## Setting the transverse strain of TaNbCo6 (P-6m2) by strain along [0001] under uniaxial stress

We looked for the strain along [0001] under uniaxial stress that brings the transverse strain of TaNbCo6 (P-6m2) to -0.291 % (tolerance 0.060 %), calculating with PBEsol in VASP 6.6.1. The settings open to us are limited to -2.4, -1.2, +1.2 and +2.4 %.

The run at -1.2 % comes out at 0.304 %. A crystal that is stretched in one direction usually shrinks across it, as is well established. With the value too high, the search moves to +1.2 % and obtains -0.293 %. Close enough to -0.291 %, so the search is complete. Interpolated between the runs, +1.19 % would give -0.291 % exactly.